Using PBEsol in CP2K, we calculate the minimum direct gap of 13 crystals of two elements one at a time until we find one that reaches 6.741 eV within 0.200 eV. The starting point for these calculations was a set of structures already relaxed with r2SCAN+D3(BJ).

To steer the search we use the mean atomic mass, which is already known for every candidate, as shown in the table below.

| candidate | structure | mean atomic mass (u) |
|---|---|---|
| CS2 | rutile | 25 |
| Te2C | Pnma | 89 |
| CO2 | Pbcn | 15 |
| Te2C | rutile | 89 |
| CO2 | R-3c | 15 |
| Se2C | R-3c | 57 |
| Se2C | Pnma | 57 |
| CS2 | Pbcn | 25 |
| Se2C | Pbcn | 57 |
| CS2 | R-3c | 25 |
| Te2C | R-3c | 89 |
| CO2 | rutile | 15 |
| CS2 | Pnma | 25 |

Within crystals of two elements, earlier results show that a smaller minimum direct gap is mostly found together with a higher mean atomic mass, and we let this guide the choice.

1. The first candidate is Te2C (rutile), and the calculation gives a minimum direct gap of 1.459 eV.
2. Since the value is too low, the search turns to a lower mean atomic mass, choosing CO2 (Pbcn) (15 u). It gives 6.816 eV.

With this result inside the tolerance, we have found the crystal we were looking for.